**Screening crystals that contain ruthenium by density**

Which of these 10 crystals that contain ruthenium has a density of 12.143 g/cm³, within 0.200 g/cm³? We find out by calculating one candidate after another with LDA in VASP. Known beforehand, the mean atomic mass of the candidates:

```
candidate         mean atomic mass (u)
NbAlRu2 (P4/mmm)                  80.5
Hf2Ru2AsP (P-6)                  110.8
TaRuCN (P4/mmm)                   77.0
Fe3RuSn4 (R3)                     92.9
RuO2 (Pa-3)                       44.4
Co2Ru (Amm2)                      73.0
RhRu3N (Pm-3m)                    84.0
ScRu (CsCl type)                  73.0
AgPtRu3 (R3m)                    121.2
Ir2Ru (Amm2)                     161.8
```

In earlier results for crystals that contain ruthenium, mean atomic mass and density mostly rise together: a higher mean atomic mass, a higher density. That tells us where to look.

Ir2Ru first. Its density is 19.589 g/cm³. Too high. So next a crystal with a lower mean atomic mass: Fe3RuSn4, whose mean atomic mass is 92.9 u. It gives 9.939 g/cm³. A straight line through the last two results puts the target at a mean atomic mass of about 108.6 u. Of the candidates left, Hf2Ru2AsP comes nearest, at 110.8 u, and gives 12.278 g/cm³. So this is the crystal we were looking for.